# A target maximum zone-centre phonon frequency without LO shift among crystals of space group Pmn2_1

Which of the 13 crystals of space group Pmn2_1 has a maximum zone-centre phonon frequency without LO shift of 524 cm⁻¹, within 20 cm⁻¹, is found by calculating candidates in turn with PBEsol in the unnamed code. Previous calculations provide the mean nearest-neighbour distance of all candidates. They are collected in the following table.

| candidate | mean nearest-neighbour distance (Å) |
|---|---|
| HfGeO4 | 1.94 |
| Cu3PS4 | 2.15 |
| Li2ZnSiS4 | 2.21 |
| LuTaO4 | 1.93 |
| NbWC | 2.12 |
| NiPdGe | 2.42 |
| GaInS2 | 2.38 |
| FeTeSe | 2.39 |
| AlInP2 | 2.40 |
| AuSnSb | 2.72 |
| GaAlP2 | 2.36 |
| ZnAg2SiS4 | 2.24 |
| OsTeSe | 2.51 |

In earlier results for crystals of space group Pmn2_1, the mean nearest-neighbour distance and the maximum zone-centre phonon frequency without LO shift mostly move in opposite directions: a larger mean nearest-neighbour distance, a lower maximum zone-centre phonon frequency without LO shift. This trend guides the search among the candidates. We start with AlInP2. The result is 426 cm⁻¹. Too low. Next is a crystal with a smaller mean nearest-neighbour distance, namely GaAlP2 (2.36 Å), which gives 435 cm⁻¹. Since the value is below the target, we move to a smaller mean nearest-neighbour distance and take ZnAg2SiS4, whose mean nearest-neighbour distance is 2.24 Å. The result is 519 cm⁻¹. The result is within the tolerance, so this is the crystal that was looked for.